## Search among crystals with the cubic perovskite structure for a target Young's modulus

Target: a Young's modulus of 257.0 GPa, within 8.0 GPa. Candidates: 12 crystals with the cubic perovskite structure. Method: PBE in VASP, one candidate per run. Known values of the formation energy, from previous calculations, for all candidates:

```
candidate  formation energy (eV/atom)
RbHgBr3                         −1.03
PbTiO3                          −2.30
CsMnF3                          −2.55
CsPbCl3                         −1.56
CaSnO3                          −2.10
BaTiO3                          −3.07
CsTlBr3                         −1.20
TaZnO3                          −1.92
NaMnF3                          −2.44
RbMnF3                          −2.58
KMnF3                           −2.58
TiGeO3                          −2.00
```

The search is guided by earlier results for crystals with the cubic perovskite structure, in which a higher formation energy mostly came with a lower Young's modulus. The search starts with CsPbCl3, which gives 24.6 GPa. Too low. A crystal with a lower formation energy is chosen, RbMnF3 (−2.58 eV/atom), and gives 73.7 GPa. Below target, so the next candidate is BaTiO3, with a lower formation energy of −3.07 eV/atom. It gives 261.8 GPa. This matches 257.0 GPa within the tolerance. The search ends here.